We search 10 crystals that contain lutetium for a density of 9.85 g/cm³, within 0.20 g/cm³, running MACE-MPA-0 in MACE for one candidate at a time.

The table below gives the known mean atomic mass of every candidate.

| candidate | mean atomic mass (u) |
|---|---|
| LuHg (CsCl type) | 187.8 |
| LuScNb2O8 (I-4m2) | 44.5 |
| LuBi (rock salt) | 192.0 |
| LuMn4Al8 (I4/mmm) | 47.0 |
| LuYH6O6 (P-6) | 26.1 |
| LuNbC2 (R-3m) | 73.0 |
| Lu2Co5RuB4 (Cmmm) | 65.7 |
| LuSbO4 (I4_1/a) | 60.1 |
| LuCo2 (cubic Laves) | 97.6 |
| LuNi5 (P6/mmm) | 78.1 |

We choose candidates with one rule in mind: in earlier results for crystals that contain lutetium, those with a higher mean atomic mass mostly had a higher density.

First up is LuScNb2O8, which gives 5.30 g/cm³.

Because the result is too low, LuCo2 is calculated next. Its mean atomic mass of 97.6 u is higher, and it yields 10.91 g/cm³.

From the last two results, a linear estimate places the target at a mean atomic mass of about 87.6 u. Among the candidates left, LuNi5 with 78.1 u is nearest. It gives 9.76 g/cm³.

That matches the target within the tolerance. This crystal is the one we were looking for.